For Ba2CuTeSe6 (I4/m), the pressure is sought that yields a lattice parameter c of 12.267 Å, with a tolerance of 0.010 Å. Answers are obtained from PBEsol calculations carried out with VASP. Calculations could be carried out only at 0, 0.5, 1 and 1.5 GPa.

A first calculation is made at 0 GPa, giving 12.338 Å.

The value obtained so far is too high. Since pressure usually shortens the lattice parameters, the next run used 0.5 GPa, which gave 12.261 Å.

This falls within the tolerance, and the search is accordingly concluded.